For PtAs2 (Pa-3), the share of Pt replaced by Ni is varied until the formation energy reaches -0.46 eV/atom, within 0.01 eV/atom. Each value comes from SevenNet-l3i5 in SevenNet. Runs are restricted to 0, 25, 50, 75 and 100 %, and no other settings can be requested.

We start at 100 % and obtain -0.26 eV/atom. 75 % is tried next and gives -0.33 eV/atom. It was the only direction left, because the first run used an extreme setting and its value was too high. A straight line through the two latest runs hits the target near 29 %, so the next run is at 25 %. It gives -0.46 eV/atom. The result lies within the tolerance, and the search ends after three runs.